Which of 12 films that contain cadmium has an ionisation energy of 6.2 eV, within 0.1 eV? The ionisation energy is calculated with LDA in SIESTA, one candidate at a time. The band gap of every candidate has been calculated before. These values appear in the table.

```
candidate         crystal structure                    film  band gap (eV)
SrCdF4(11-20)                  R-3m                   7.9 Å           4.08
SrCd2Sb2(10-11)                   –  7 Å, Sr at the surface           0.63
MgCdTeS(11-20)                  R3m                   6.5 Å           1.99
Zn2CdHg3Te6(010)                 Cm                  20.1 Å           0.82
Zn2CdSe3(11-20)                P3m1                   8.1 Å           1.91
Cd2TeS(110)                       –   9 Å, S at the surface           1.08
Zn3Cd2F10(001)                    –  8 Å, Cd at the surface           3.02
CdSnAs2(11-20)                 R-3m                   4.0 Å           1.00
Cd2SeS(100)                  Pmn2_1                   6.3 Å           2.05
ZnCd2Te2S(010)                 Imm2                   4.3 Å           1.49
BaCd2Sb2(10-11)                   –  7 Å, Ba at the surface           0.61
MgCdS2(11-20)                  P3m1                   8.1 Å           2.66
```

We rely on a trend seen in films that contain cadmium. There, the ionisation energy is mostly higher when the band gap is larger. The trend applies only to films that contain cadmium.

First comes MgCdTeS(11-20). The calculated ionisation energy is 5.8 eV. Too low. Next comes MgCdS2(11-20), whose band gap is larger at 2.66 eV. Its result is 6.5 eV. A straight line through the last two results puts the target at a band gap of about 2.37 eV. Of the remaining candidates, Cd2SeS(100) comes nearest, at 2.05 eV. It gives 6.2 eV. The result matches the target within the tolerance. The search ends with this crystal after three runs.